Which of these 10 crystals of the CdI2 type has a Young's modulus of 67.6 GPa, to within 3.0 GPa? We work through them one at a time with LDA in SIESTA. Earlier calculations give the formation energy for each candidate, as listed below.

| candidate | formation energy (eV/atom) |
|---|---|
| TiSe2 | −1.20 |
| MgI2 | −1.52 |
| PtS2 | −0.70 |
| PtTe2 | −0.32 |
| HfTe2 | −0.82 |
| MgCl2 | −2.16 |
| PtSe2 | −0.37 |
| WS2 | −0.81 |
| NaGe2 | −0.05 |
| MgBr2 | −1.89 |

Earlier results for crystals of the CdI2 type show that those with a higher formation energy mostly have a higher Young's modulus. We use this to guide the choice among the candidates.

We start with MgI2, which gives 29.6 GPa.

Since we fell short, we look for a higher formation energy. HfTe2, at −0.82 eV/atom, gives 66.9 GPa.

That meets the target of 67.6 GPa within the tolerance, and the search stops here.